Which biaxial strain in the (10-10) plane brings the density of InAlN2 (P3m1) to 5.352 g/cm³? We accept anything within 0.010 g/cm³. To find out, we run PBE in CP2K. Nothing between the listed points is computed. The available settings are -3.6, -2.4, -1.2 and 0 %.

First try: -2.4 %. That gives 5.433 g/cm³.

Right now we are too high. From physics, stretching a crystal usually lowers its density. So the next run should use 0 %. That run gives 5.272 g/cm³.

From a straight line through the last two runs, the target sits at roughly -1.2 %. Running at -1.2 %, the closest option, gives 5.353 g/cm³.

This is close enough to 5.352 g/cm³. We are done, after three runs.